The aim is to find the pressure that gives TaNbIn2Se4 (P-6m2) a density of 7.61 g/cm³, to within 0.03 g/cm³. Runs with PBEsol in VASP 6.6.1 settle the question. Runs are available only at the following settings: 0, 1.5, 3 and 4.5 GPa.

At 0 GPa, the starting point, the result is 7.41 g/cm³. The value so far is too low. Since pressure raises the density, the next setting to try is 3 GPa, and it gives 7.80 g/cm³. A linear estimate based on the last two runs suggests 1.5 GPa. Since 1.5 GPa is the nearest setting available, that is where the next run goes. It gives 7.61 g/cm³. That falls within the tolerance, which completes the search in three runs.